The aim was a volume per atom of 11.017 Å³ for Ni2Cu3 (C2/m), within 0.020 Å³, by adjusting the biaxial strain in the (100) plane. All runs were PBEsol calculations in VASP. Bear in mind that the only settings available for runs are -0.75, 0, +0.75 and +1.5 %.

Starting at −0.75 %, I obtained 10.801 Å³. Because stretching a crystal usually gives it more volume, a value that is too low tells you which side of the range to search. I therefore went to +0.75 % and got 10.979 Å³. Since the value moved towards the target without reaching it, I carried on in the same direction to +1.5 %, which gave 11.069 Å³. None of the available settings gets within the tolerance. The target of 11.017 Å³ sits between the results for +0.75 % and +1.5 %, adjacent settings, and the better of them is +0.75 % with 10.979 Å³. A linear interpolation suggests the target would be reached at about +1.07 %.